Question: which of the 11 films with (100) faces reaches a work function of 4.50 eV, within 0.03 eV? It is answered by calculating one candidate at a time with PBEsol in CP2K.

From earlier calculations, the candidates have the mean nearest-neighbour distances shown in the table.

```json
[
  {"candidate": "NiCuAgSn(100)", "crystal structure": "Pmn2_1", "film": "6.5 Å", "mean nearest-neighbour distance (Å)": 2.5936},
  {"candidate": "TiAl3(100)", "crystal structure": "I4/mmm", "film": "5.7 Å", "mean nearest-neighbour distance (Å)": 2.7095},
  {"candidate": "Si2Sn3Sb5(100)", "crystal structure": "–", "film": "15 Å, Si at the surface", "mean nearest-neighbour distance (Å)": 2.9401},
  {"candidate": "RuO2(100)", "crystal structure": "P4_2/mnm", "film": "6.7 Å", "mean nearest-neighbour distance (Å)": 1.9191},
  {"candidate": "Al3In(100)", "crystal structure": "I4/mmm", "film": "6.3 Å", "mean nearest-neighbour distance (Å)": 2.9460},
  {"candidate": "Cu3Ge(100)", "crystal structure": "Pmmn", "film": "4.2 Å", "mean nearest-neighbour distance (Å)": 2.5655},
  {"candidate": "Co2NiSi6(100)", "crystal structure": "Immm", "film": "5.6 Å", "mean nearest-neighbour distance (Å)": 2.2962},
  {"candidate": "Pd2SiGe(100)", "crystal structure": "Pmn2_1", "film": "5.2 Å", "mean nearest-neighbour distance (Å)": 2.4246},
  {"candidate": "ZrTiCoSi2(100)", "crystal structure": "I-4m2", "film": "7.6 Å", "mean nearest-neighbour distance (Å)": 2.4463},
  {"candidate": "MoSi2(100)", "crystal structure": "–", "film": "8 Å, Mo at the surface", "mean nearest-neighbour distance (Å)": 2.5495},
  {"candidate": "La2InNi2(100)", "crystal structure": "P4/mbm", "film": "7.5 Å", "mean nearest-neighbour distance (Å)": 2.6058}
]
```

Among films with (100) faces, a larger mean nearest-neighbour distance has mostly gone with a smaller work function in earlier results, so the search uses this as a guide.

Candidate one, La2InNi2(100), has a work function of 2.63 eV.

Since the value is too low, the search moves to a smaller mean nearest-neighbour distance. The choice is RuO2(100) (1.9191 Å), which gives 5.83 eV.

Next comes Co2NiSi6(100), whose mean nearest-neighbour distance of 2.2962 Å is nearest to 2.2045 Å, where a straight line through the last two results reaches the target. It gives 4.97 eV.

By a linear estimate from the last two results, the target lies at a mean nearest-neighbour distance near 2.5023 Å. Closest among the rest is MoSi2(100), at 2.5495 Å, which gives 4.81 eV.

Above the target: a larger mean nearest-neighbour distance is needed, and NiCuAgSn(100), at 2.5936 Å, gives 4.51 eV.

The search therefore ends here, after five runs, with the crystal that reaches 4.50 eV.